This section finds the biaxial strain in the (010) plane that gives ZrSi (Pnma) a volume per atom of 17.746 Å³. The tolerance is 0.030 Å³. PBE calculations in VASP are used. The available settings are -1.5, -0.75, 0, +0.75 and +1.5 %. No other settings can be run.

The search begins at -0.75 %, which gives 17.596 Å³. The value so far is too low. Since stretching a crystal usually gives it more volume, the next setting is 0 %. It gives 17.761 Å³. This lies within the tolerance. The search stops here, after two runs. By interpolation, a value of exactly 17.746 Å³ corresponds to about -0.068 %.